## A search for a target in-plane stress of Ni2Pd2Si3Ge (Pm) by adjusting the biaxial strain in the (001) plane

The aim is to find the biaxial strain in the (001) plane at which the in-plane stress of Ni2Pd2Si3Ge (Pm) reaches -1.34 GPa, within 0.10 GPa. Calculations with SevenNet-l3i5 in SevenNet are used to answer this. The choice is limited to -1, -0.5, +0.5 and +1 %, because runs were possible only at these settings.

At +1 %, the first calculation gives 1.21 GPa.

Up to this point the value was too high. It is known that more stretching needs more tensile stress, so the search moved to -0.5 % and obtained -0.66 GPa.

From a straight line through the last two runs, the target should be reached near -1.05 %. The run at -1 %, the nearest available setting, gives -1.35 GPa.

This is within the tolerance, so the search ended after three runs.